# Finding the biaxial strain in the (001) plane that gives AlBAs2 (P-4m2) the wanted density

For AlBAs2 (P-4m2), we search for the biaxial strain in the (001) plane that gives a density of 4.203 g/cm³ within 0.008 g/cm³, calculating each setting with PBEsol in VASP 6.6.1. Keep in mind that calculations are available only at -1, 0, +1 and +2 %, so the answer has to be one of these settings.

Starting at +1 %, we find 4.261 g/cm³. So far the result is too high. Recall that stretching a crystal usually lowers its density. Following that, we try +2 % next and obtain 4.207 g/cm³. That is close enough to the target of 4.203 g/cm³, and the search ends after two runs.